The aim here is to find the biaxial strain in the (001) plane at which Li2GaRh (F-43m) has a maximum zone-centre phonon frequency without LO shift of 439.16 cm⁻¹, give or take 0.80 cm⁻¹. Each run uses PBEsol in GPAW. Runs can be done only at -2.4, -1.2, 0, +1.2 and +2.4 %, and at no other settings.

The search opens with a run at 0 %. The result is 442.92 cm⁻¹. Since the result is above the target and one run cannot show the way, the next run is at +1.2 %. It comes out at 438.67 cm⁻¹. Close enough to 439.16 cm⁻¹, so no further runs are needed. For exactly 439.16 cm⁻¹, interpolating between the runs gives a setting of about +1.06 %.